**Setting the minimum direct gap of Ba3Ti2SnO9 (Cmmm) through the biaxial strain in the (010) plane**

This section finds the biaxial strain in the (010) plane that gives Ba3Ti2SnO9 (Cmmm) a minimum direct gap of 2.36 eV. The tolerance is 0.01 eV. PBE calculations in CP2K 2026.2 are used. Structures were taken from an earlier relaxation with PBEsol. Runs are possible only at -0.75, 0, +0.75 and +1.5 %.

The search begins at 0 %, which gives 2.42 eV. The value is above the target. To find the direction, we run at +0.75 % and get 2.37 eV. The result meets the target of 2.36 eV within the tolerance. The search ends after two runs.